The question in this section is which of 8 crystals of two elements has a minimum direct gap of 15.091 eV, to within 0.300 eV. The minimum direct gap was calculated one candidate at a time with LC-ωPBE in VASP. Before these calculations, the structures were relaxed using a different method, HSE06+D3.

The mean atomic mass of each candidate is already known and is listed in the table below.

| candidate | mean atomic mass (u) |
|---|---|
| SiF4 (C2/c) | 20.8 |
| TiS3 (P2_1/m) | 36.0 |
| PbF4 (C2/c) | 56.6 |
| SF6 (Im-3m) | 20.9 |
| SnF4 (C2/c) | 38.9 |
| CF4 (C2/c) | 17.6 |
| CO2 (rutile) | 14.7 |
| GeF4 (C2/c) | 29.7 |

Earlier results for crystals of two elements show that those with a higher mean atomic mass mostly have a smaller minimum direct gap, and this was used to guide the choice of candidates.

I began with SnF4, which gives 10.539 eV.

The result falls short of the target, so SF6 was chosen for its lower mean atomic mass (20.9 u). It gives 15.285 eV.

This is within the tolerance, so this crystal is the one that was being looked for.